Using PBE+D3(BJ) in CP2K, runs at several settings of the biaxial strain in the (001) plane are made until the in-plane stress of SrSnO3 (Imma) lies within 0.400 GPa of 3.704 GPa. The available settings are limited to -1.5, -0.75, +0.75 and +1.5 %.

The search begins at -1.5 %, with a result of -3.975 GPa. Given that more stretching needs more tensile stress and that the present value is too low, the next run uses -0.75 %. Its result is -1.923 GPa. A straight line through the two latest runs meets the target at roughly +1.31 %. The next run is therefore at +1.5 %, the nearest available setting, giving 3.488 GPa. The target value 3.704 GPa is reached within the tolerance, which ends the search.